# NbCoSb (half-Heusler): biaxial strain in the (001) plane required for a specified Fermi velocity

Target: a Fermi velocity of 2.217 ×10⁵ m/s for NbCoSb (half-Heusler), within 0.005 ×10⁵ m/s. Setting varied: biaxial strain in the (001) plane. Each run is calculated with r2SCAN in VASP 6.6.1. Only the settings 0, +0.8, +1.6 and +2.4 % are supported for runs.

A first calculation at +0.8 % gives 2.184 ×10⁵ m/s. The value is below the target, and the direction is not yet known. A second run is made at +2.4 %, giving 2.123 ×10⁵ m/s. Drawing a straight line through the last two results puts the target near -0.07 %. The next run uses 0 % and gives 2.220 ×10⁵ m/s. With this result inside the tolerance, the workflow finishes after three runs.